Candidates from a set of 13 crystals that contain gallium are calculated in turn, with SevenNet-l3i5 in SevenNet, until one has a maximum zone-centre phonon frequency without LO shift within 20 cm⁻¹ of 587 cm⁻¹. Values of the bulk modulus from earlier calculations are given below for all candidates.

```
candidate          bulk modulus (GPa)
GaCuAgPt (Pmmm)                143.91
AlGaCu2O4 (P-3m1)              164.02
Al4GaInN6 (Cm)                 177.32
NbGaO4 (P2_1/c)                223.17
Mg2ScGa3O8 (R-3m)              151.95
Ga2CO (R3m)                    131.20
Cr2Ga (I4/mmm)                 163.01
AlGaInN3 (I4mm)                172.60
Ga2In2SbP3 (Cm)                 56.01
GaInN2 (P3m1)                  140.75
Ga2FeCo (P2_1)                 116.27
Na2AlGaO4 (C2/m)               129.81
Ti6GaAs (P-6m2)                138.56
```

The choice is guided by earlier results for crystals that contain gallium. In these, a higher bulk modulus mostly accompanies a higher maximum zone-centre phonon frequency without LO shift.

For the first candidate, Ga2In2SbP3, the calculated maximum zone-centre phonon frequency without LO shift is 323 cm⁻¹.

To raise the value, a candidate with a higher bulk modulus is taken: Na2AlGaO4, at 129.81 GPa. The result is 575 cm⁻¹.

The result matches the target of 587 cm⁻¹ within the tolerance. This crystal is the one looked for.